The question here is which of 14 crystals that contain nitrogen reaches a density of 7.13 g/cm³, give or take 0.20 g/cm³. We calculated the density one candidate at a time, using PBE in VASP.

To guide the search, the table shows the known mean atomic mass of each candidate.

| candidate | mean atomic mass (u) |
|---|---|
| Sc2BN3 (I4/mmm) | 24 |
| InAlN2 (P-6m2) | 42 |
| Hf2TiRuN4 (Pmmm) | 70 |
| ZnSiN2 (Pna2_1) | 30 |
| TcN (Pm-3m) | 56 |
| ZrTiMoN3 (P3m1) | 46 |
| ZrNb2MoN4 (Cm) | 54 |
| HfCrCN (P3m1) | 64 |
| AlInSbN (P3m1) | 69 |
| TiNb2MoN4 (P3m1) | 48 |
| Zr5CN4 (I4/mmm) | 52 |
| Y2Sc4AlN7 (Imm2) | 34 |
| Sc8AlBN10 (R-3m) | 27 |
| Al4GaInN6 (P3m1) | 31 |

To pick candidates, we used a trend from earlier results for crystals that contain nitrogen. There, a higher mean atomic mass mostly comes with a higher density. The first candidate is Sc8AlBN10, and its density comes out as 4.20 g/cm³. Since this is too low, the next candidate should have a higher mean atomic mass. We chose ZrTiMoN3 (46 u) and got 7.24 g/cm³. Since this is within the tolerance of the target, we can stop here.